### Solution: choosing among crystals of space group P3m1 by elastic constant C12

Using SevenNet-0 in SevenNet 0.13.0, we calculate the elastic constant C12 of 14 crystals of space group P3m1 one by one until we find an elastic constant C12 of 138 GPa within 7 GPa.

From earlier calculations we have the following values of volume per atom for the candidates.

```json
[
  {"candidate": "TaNb2Co8Mo", "volume per atom (Å³)": 12.6},
  {"candidate": "ZnCd2HgTe4", "volume per atom (Å³)": 34.7},
  {"candidate": "CoNi2Pt2Si4", "volume per atom (Å³)": 14.1},
  {"candidate": "Y3AlIn2N6", "volume per atom (Å³)": 16.5},
  {"candidate": "Ni2SeS", "volume per atom (Å³)": 16.9},
  {"candidate": "Al6Sb5As", "volume per atom (Å³)": 29.1},
  {"candidate": "MgMnO2", "volume per atom (Å³)": 13.2},
  {"candidate": "FeNiPt", "volume per atom (Å³)": 12.8},
  {"candidate": "TiNbMoN3", "volume per atom (Å³)": 10.3},
  {"candidate": "ZrHfTiN3", "volume per atom (Å³)": 11.2},
  {"candidate": "Mg3Cd3Se2S4", "volume per atom (Å³)": 26.0},
  {"candidate": "ZrHfSnO6", "volume per atom (Å³)": 11.3},
  {"candidate": "Co2Ni2SiGe", "volume per atom (Å³)": 11.2},
  {"candidate": "SiC", "volume per atom (Å³)": 10.5}
]
```

In earlier work on crystals of space group P3m1, crystals with a larger volume per atom mostly had a lower elastic constant C12. We rely on this trend, within crystals of space group P3m1, to pick the next candidate.

The first candidate is Y3AlIn2N6, and its elastic constant C12 comes out as 93 GPa. The result is below target, so ZrHfSnO6, with a smaller volume per atom of 11.3 Å³, is next. It gives 136 GPa. So this is the crystal we were looking for.